Goal: find the biaxial strain in the (11-20) plane at which Zn2TeSe (P3m1) has a density of 5.333 g/cm³, within 0.004 g/cm³. We use PBE+D3 calculations in SIESTA 5.4.2. Values are available at -1.5, -1, -0.5 and 0 %. Other settings have no entries.

We start at 0 %. This gives 5.301 g/cm³. The last value was too low. It is known that stretching a crystal usually lowers its density. The next run therefore uses -0.5 %, and the result is 5.332 g/cm³. The target is met within the tolerance. The search ends after two runs.